We search 15 films that contain aluminium for an electron affinity of 3.233 eV, within 0.090 eV, with one PBEsol calculation in GPAW per candidate. All crystal structures were relaxed beforehand with PBE. From earlier calculations, the candidates have the following band gaps.

```
candidate          crystal structure                     film  band gap (eV)
Al3In2N5(11-20)                    –   8 Å, In at the surface          0.906
AlInP2(11-20)                    R3m                    6.1 Å          0.604
AlAs(110)                          –  10 Å, As at the surface          0.754
AlInSbAs(11-20)                  R3m                    6.6 Å          0.348
Al3Ga2As3P2(100)                Imm2                    8.0 Å          1.203
Al10Ga5As9P6(100)                  –   10 Å, P at the surface          0.788
AlAuC2N4(010)                   C2/m                    6.3 Å          3.426
Al2GaSb3(11-20)                 P3m1                    4.4 Å          1.352
ScAlN2(110)                   P4/mmm                    8.7 Å          1.318
AlIn2As3(010)                     Cc                    6.4 Å          0.450
AlInSbN3(100)                      –  10 Å, Sb at the surface          1.832
Al4GaAs2P3(100)                 Imm2                    7.9 Å          1.278
AlN(10-10)                  wurtzite                    5.4 Å          2.540
AlGaInP3(010)                   Imm2                    8.0 Å          1.206
AlGa2P3(11-20)                  P3m1                    3.9 Å          1.990
```

For films that contain aluminium, earlier results indicate that the electron affinity is mostly smaller where the band gap is larger. This guides the choice. For the first candidate, Al10Ga5As9P6(100), the electron affinity is 4.562 eV. Too high. The next candidate has a larger band gap: AlGa2P3(11-20), at 1.990 eV, gives 3.810 eV. The value exceeds the target, so AlN(10-10), with a larger band gap of 2.540 eV, comes next and gives 3.190 eV. The search therefore ends here, with this crystal as the one sought.